The aim is the biaxial strain in the (001) plane at which VPtSiGe (Pm) has a density of 9.64 g/cm³ (tolerance 0.03 g/cm³). Runs were done with PBEsol in VASP. There are no runs outside -3, -1.5, 0, +1.5 and +3 %, so intermediate settings cannot be checked.

Starting at 0 % gives 9.70 g/cm³. The last value is too high, and stretching a crystal usually lowers its density. The next setting is therefore +3 %, with a result of 9.41 g/cm³. Between 0 % and +3 % the value crosses the target, so +1.5 % comes next. It gives 9.55 g/cm³. Result: no match. The neighbouring settings 0 % and +1.5 % straddle 9.64 g/cm³, and neither is within the tolerance. 0 % is nearest, at 9.70 g/cm³, and a linear estimate between them places the target at about +0.6 %.